This part looks for the biaxial strain in the (11-20) plane that gives AlN (wurtzite) a band gap of 6.258 eV, within 0.008 eV. All runs use PBEsol0 in PySCF 2.15.1. The geometries come from an earlier relaxation with PBE. The settings we can compute are limited to -4.5, -3, -1.5 and 0 %.

We start at 0 %, which gives 6.065 eV. A first run at the outermost setting gave a value that was too low. The only way to go from there is toward the other end, so we tried -3 % next and got 6.254 eV. With that, the result is within the tolerance and the search is done.